The aim is to find, among 13 crystals of space group P-3m1 that contain sulfur, one with a basal-plane thermal expansion coefficient at 300 K of 20.9 ×10⁻⁶/K within 0.7 ×10⁻⁶/K. Candidates are calculated one after the other with PBEsol in VASP 6.6.1.

Values of the Debye temperature for all candidates were available from earlier calculations and are collected below.

```
candidate,elastic Debye temperature (K)
Bi2SO2,284
Y2SO2,490
MgPb2SeS2,246
SnPb2SeS2,236
Mg2SnS3,402
Cd2SnS3,280
SnPb2S3,248
MgPb2S3,263
Pb3Te2S,196
Sn3Te2S,238
La2SO2,373
CdPb2S3,222
CdPb2SeS2,209
```

Among crystals of space group P-3m1 that contain sulfur, a higher Debye temperature has mostly gone with a smaller basal-plane thermal expansion coefficient at 300 K in earlier results, and the search uses this as a guide. For the first candidate, MgPb2S3, the basal-plane thermal expansion coefficient at 300 K comes out as 15.1 ×10⁻⁶/K. This is too low, so a crystal with a lower Debye temperature is next: Pb3Te2S, with a Debye temperature of 196 K. It gives 20.4 ×10⁻⁶/K. This result lies within the tolerance, so this crystal is the one looked for.